### Locating the biaxial strain in the (0001) plane at which Hf2TiC3 (P-3m1) attains a target mean nearest-neighbour distance

We determine the biaxial strain in the (0001) plane at which the mean nearest-neighbour distance of Hf2TiC3 (P-3m1) reaches 2.2351 Å within 0.0020 Å, using PET-OMAD-S calculations in UPET. Calculations are available only at the following settings: -1.5, -0.75, 0, +0.75 and +1.5 %.

At 0 %, the initial calculation yields 2.2432 Å.

It is known that stretching a crystal usually moves its atoms apart. As the value so far is too high, the search moves to −0.75 %, which gives 2.2350 Å.

This agrees with the target within the tolerance. The search ends after two runs.

The interpolated setting for exactly 2.2351 Å is about −0.741 %.